**A target Young's modulus among crystals that contain gallium**

There are 11 crystals that contain gallium to choose from. We want a Young's modulus of 147 GPa, with a tolerance of 4 GPa. VASP computes one candidate at a time with r2SCAN. The table gives the volume per atom for each candidate. These values come from earlier calculations.

| candidate | structure | volume per atom (Å³) |
|---|---|---|
| GaAl3As4 | Pm | 22.847 |
| GaAlAs2 | P-4m2 | 22.833 |
| AlGaSbAs | I2_12_12_1 | 25.840 |
| Ga4InAs5 | I-4 | 23.796 |
| AlGaInSb3 | P3m1 | 31.176 |
| GaInP2 | R3m | 22.957 |
| Mg3GaN | Pm-3m | 15.366 |
| MnGaCo2 | Heusler | 11.428 |
| Ga2CoIr | P4/mmm | 13.022 |
| AlGa2Sb3 | I-4m2 | 29.137 |
| Ga2CdPbAs4 | I-42m | 26.198 |

We limit the rule to crystals that contain gallium. For these, earlier results show that a larger volume per atom mostly means a lower Young's modulus. The next candidate is chosen accordingly.

MnGaCo2 is calculated first. Its Young's modulus is 254 GPa. Too high. The next candidate needs a larger volume per atom. We take Ga4InAs5, at 23.796 Å³. The result is 107 GPa. The value is too low. We choose Mg3GaN, whose volume per atom is smaller, at 15.366 Å³. It returns 146 GPa. This crystal is the one we were looking for. The search ends.